# Which of the crystals of space group P6/mmm has the maximum zone-centre phonon frequency without LO shift I need

Among 17 crystals of space group P6/mmm, I wanted one with a maximum zone-centre phonon frequency without LO shift of 435.84 cm⁻¹, to within 10.00 cm⁻¹. The maximum zone-centre phonon frequency without LO shift was calculated with MACE-MPA-0 in MACE 0.3.16 for one candidate at a time. I collected the volume per atom of the candidates from earlier calculations in this table:

| candidate | volume per atom (Å³) |
|---|---|
| CoCu2Ag | 16.6 |
| ZrRu6Si6 | 14.4 |
| Cu2W | 13.1 |
| YB2 | 11.9 |
| GdAg3Si2 | 19.4 |
| CaZrPd6Si4 | 16.7 |
| ThCd2 | 25.7 |
| YSi2 | 19.3 |
| LuAl5 | 18.9 |
| CdCo6Ge6 | 13.4 |
| CaZrIr6Si4 | 16.1 |
| Li3LaMn2 | 18.9 |
| ZrNi6Si6 | 12.2 |
| NbRh6Ge6 | 15.6 |
| NbB2 | 9.5 |
| LaAg3Si2 | 20.1 |
| YGa2 | 21.2 |

For crystals of space group P6/mmm, earlier results point to a pattern: a larger volume per atom usually comes with a lower maximum zone-centre phonon frequency without LO shift. That is what I went by here.

The first candidate is LuAl5, and its maximum zone-centre phonon frequency without LO shift comes out as 380.88 cm⁻¹. Since the result is below the target, I picked CoCu2Ag, with a smaller volume per atom of 16.6 Å³. Its result is 310.35 cm⁻¹. The result for CoCu2Ag moved away from the target, against the rule of thumb, so volume per atom is not all that counts. I continued the search. Since the result is below the target, I picked Cu2W, with a smaller volume per atom of 13.1 Å³. Its result is 273.96 cm⁻¹. Cu2W did not follow the rule of thumb and moved away from the target, so volume per atom alone does not decide it. The search goes on. Since the result is below the target, I picked NbB2, with a smaller volume per atom of 9.5 Å³. Its result is 757.92 cm⁻¹. From a linear estimate over the last two runs, the volume per atom should be about 11.9 Å³. The closest remaining candidate is YB2 at 11.9 Å³, which gives 596.86 cm⁻¹. Since the result is above the target, I picked ZrNi6Si6, with a larger volume per atom of 12.2 Å³. Its result is 441.05 cm⁻¹. ZrNi6Si6 meets the target with 441.05 cm⁻¹, after six runs.